**Determination of the pressure that gives ScAlGaInO6 (Cm) a specified minimum direct gap**

The aim is to determine at which pressure the minimum direct gap of ScAlGaInO6 (Cm) reaches 2.987 eV, within 0.020 eV. This is addressed with calculations at the PBEsol level in Quantum ESPRESSO. The crystal structures had been relaxed with PBE beforehand. Calculations are available only at 0, 2.5, 5 and 7.5 GPa.

At 0 GPa, the starting point, the calculation gives 2.619 eV. A value that is too low at the very edge of the range leaves only one direction open. Accordingly, 5 GPa is tried next, with a result of 2.876 eV.

On a linear estimate from the last two points, the target would be met at about 7.2 GPa. A run at 7.5 GPa, the nearest setting available, gives 2.986 eV. The value is thus close enough to the target of 2.987 eV, and the search concludes.